### Finding a crystal with a wanted maximum zone-centre phonon frequency without LO shift among crystals that contain gallium

We search 9 crystals that contain gallium for a maximum zone-centre phonon frequency without LO shift of 702.3 cm⁻¹, within 20.0 cm⁻¹. Candidates are calculated one by one with MACE-MPA-0 in MACE. The table below shows the bulk modulus of each candidate, as found in earlier calculations.

```
candidate     structure  bulk modulus (GPa)
Sr2NbGaO6        P4/mmm               146.9
Al3GaInN5           R3m               173.8
AlGaTlP3           P3m1                77.6
GaRu2P             P2_1               166.0
GaPb2            I4/mmm                41.0
Al3Ga2InP6           Pm                86.2
Ga2InCuO4         P-6m2               126.4
Sc3Al3Ga2N8          Pm               151.7
Al2GaInSbAs3       Amm2                59.7
```

Among crystals that contain gallium, those with a higher bulk modulus mostly have a higher maximum zone-centre phonon frequency without LO shift, according to earlier results. The search follows this.

Ga2InCuO4 is tried first. Its maximum zone-centre phonon frequency without LO shift is 670.2 cm⁻¹. That is too low. So we take a crystal with a higher bulk modulus: Sc3Al3Ga2N8, at 151.7 GPa. It gives 712.0 cm⁻¹. This crystal fits. No further candidate is needed.